This section finds the thickness of a film with (100) faces at which HfSi (Pnma) has a mean nearest-neighbour distance of 2.523 Å, within 0.001 Å. The runs use LDA in GPAW. Values can be obtained at 6.8, 10.2, 13.6 and 17 Å, but not in between.

The first setting is 13.6 Å. It gives 2.530 Å.

This is above the target. A second run, at 10.2 Å, is needed to find the direction. It gives 2.523 Å.

The result is close enough to the target. The search took two runs.